There are 9 candidates, all of them bromine-doped crystals. We want one with a change in volume per atom of 1.02 %, accurate to 0.06 %. The calculations use r2SCAN, run in the unnamed code. Before starting, we collect the distance to the site's neighbours of each candidate. These results come from earlier calculations and appear in the table below.

| candidate | crystal structure | defect | mean distance to neighbours (Å) |
|---|---|---|---|
| Mg4TeS3 | Pm | Br-doped, cell of 32 atoms | 2.7834 |
| Ga2CuAsSe2 | I-4m2 | Br-doped, cell of 30 atoms | 2.6905 |
| CuBS2 | I-42d | Br-doped, cell of 32 atoms | 2.2597 |
| AlN | wurtzite | Br-doped, cell of 72 atoms | 2.4529 |
| CdCu2GeS4 | Pmn2_1 | Br-doped, cell of 32 atoms | 2.6606 |
| MgBe4Se4S | Imm2 | Br-doped, cell of 50 atoms | 2.6086 |
| ZnSnP2 | I-42d | Br-doped, cell of 32 atoms | 2.7844 |
| InCuSe2 | I-42d | Br-doped, cell of 32 atoms | 2.8261 |
| CdSe | rock salt | Br-doped, cell of 32 atoms | 2.9650 |

Earlier results give us a guide for bromine-doped crystals. In them, the distance to the site's neighbours and the change in volume per atom mostly move in opposite directions. So a larger distance to the site's neighbours points to a smaller change in volume per atom. The first candidate is Br-doped CuBS2. Its change in volume per atom comes out as 2.54 %. This is too high. So we choose a crystal with a larger distance to the site's neighbours: Br-doped AlN, with 2.4529 Å. It gives 2.81 %. With Br-doped AlN, the search took a step backwards. The distance to the site's neighbours is evidently not the only influence. We keep searching. We are above the target. We therefore move to a larger distance to the site's neighbours. The candidate Br-doped Mg4TeS3 has 2.7834 Å and gives −0.81 %. A linear estimate from the last two results suggests a distance to the site's neighbours of about 2.6163 Å. Among those left, Br-doped MgBe4Se4S is nearest, at 2.6086 Å. Its result is 1.03 %. This lies within the tolerance. The search therefore stops at this crystal.